We determine the pressure at which the volume per atom of GaTlTeSe (P4mm) reaches 21.4 Å³ to within 0.2 Å³, using PBEsol calculations in VASP. No settings other than 0, 4, 6 and 8 GPa were included in the calculations.

The first calculation, at 0 GPa, gives 25.3 Å³. The present value is too high. Because pressure lowers the volume per atom, the appropriate next setting is 6 GPa, and this yields 22.1 Å³. A straight line through the last two runs reaches the target at approximately 7.3 GPa. The nearest available setting, 8 GPa, gives 21.5 Å³. The result agrees with 21.4 Å³ to within the tolerance, so the search ends here, after three runs in total.